Which of 9 crystals of four elements has a maximum zone-centre phonon frequency without LO shift of 180.78 cm⁻¹ within 20.00 cm⁻¹? To answer this, the maximum zone-centre phonon frequency without LO shift was calculated candidate by candidate using PET-OMat-S in UPET. The candidates and their volumes per atom, as obtained in earlier calculations, are as follows.

```
candidate,volume per atom (Å³)
TiNb2CN2 (Amm2),10.90
LiCdAuSn (F-43m),19.92
Cu3Ag7Pd2Sn4 (Pm),17.74
ZrNb4AlN6 (P3m1),10.82
Ge2Sb2Te4Se (Cm),31.60
TiNi2PdSi4 (Pm),13.88
ZnInAsTe (R3m),29.69
CdFe4PbB4 (Cmmm),11.26
TaWSi2Ge2 (C2),15.10
```

The choice of candidates relied on earlier results for crystals of four elements, in which the maximum zone-centre phonon frequency without LO shift is mostly lower where the volume per atom is larger.

For ZnInAsTe, the first candidate, the calculated maximum zone-centre phonon frequency without LO shift is 213.17 cm⁻¹.

To lower the result, a candidate with a larger volume per atom was selected: Ge2Sb2Te4Se, with 31.60 Å³. It gives 162.32 cm⁻¹.

This crystal is the one sought, and the search ends after two runs.